# The strain along [0001] under uniaxial stress at which ZrTa6C7 (R-3m) reaches the wanted transverse strain

In this part we want to find the strain along [0001] under uniaxial stress at which the transverse strain of ZrTa6C7 (R-3m) reaches 0.7 %, within 0.1 %. To answer this we ran calculations with PET-OMAD-S in UPET 0.3.1. Only the settings -2, -1, +1 and +2 % were possible for the runs.

We started at -1 % and got 0.4 %. Since a crystal that is stretched in one direction usually shrinks across it and our value was too low, it made sense to try -2 % next. That run gave 0.7 %. We stopped here, since this result is within the tolerance. In total the search took two runs.